### Search among crystals that contain chromium for a target formation energy

We look for a crystal among 11 crystals that contain chromium with a formation energy of −0.61 eV/atom, to within 0.02 eV/atom. Each run covers one candidate, with PBEsol in VASP.

The table lists the mean nearest-neighbour distance of each candidate as obtained in earlier calculations.

| candidate | structure | mean nearest-neighbour distance (Å) |
|---|---|---|
| TiCrAlC | P-3m1 | 2.19 |
| CrSi | P2_13 | 2.29 |
| CrCoSb4 | P2/m | 2.55 |
| CrMoN2 | Pmm2 | 2.08 |
| TiCr3Mo4N8 | P3m1 | 2.08 |
| CrGe | P2_13 | 2.38 |
| Nb2CrFe | P4/mmm | 2.63 |
| CrWSe6 | P4/nmm | 2.29 |
| Cr6As5P | R32 | 2.39 |
| Cr2TeSe | Amm2 | 2.63 |
| CrFeAs2 | P-3m1 | 2.41 |

Earlier results show that for crystals that contain chromium the mean nearest-neighbour distance and the formation energy mostly rise together: a larger mean nearest-neighbour distance, a higher formation energy. The choice follows this rule. The first calculation, for CrWSe6, gives 0.26 eV/atom. Above target. The next candidate, CrMoN2, has a smaller mean nearest-neighbour distance of 2.08 Å and gives −0.61 eV/atom. The target of −0.61 eV/atom is met, and the search ends with this crystal.